**Choosing the strain along [0001] under uniaxial stress at which Al3Pt2 (P-3m1) attains a required density**

This section looks for the strain along [0001] under uniaxial stress at which the density of Al3Pt2 (P-3m1) comes to 9.756 g/cm³ (to within 0.010 g/cm³). The calculations use MEAM in LAMMPS. Runs are possible at -2.4, -1.2, 0, +1.2 and +2.4 % and at no other settings.

The search starts at +1.2 %. The result there is 9.583 g/cm³. As things stand the result is too low. We know that stretching a crystal usually lowers its density, and this points towards -1.2 %. That setting gives 9.695 g/cm³.

From the last two runs, a linear estimate places the target near -2.5 %. The run at -2.4 %, the nearest available, yields 9.750 g/cm³. The result falls within the tolerance, so no further runs are needed. In all, three runs were made.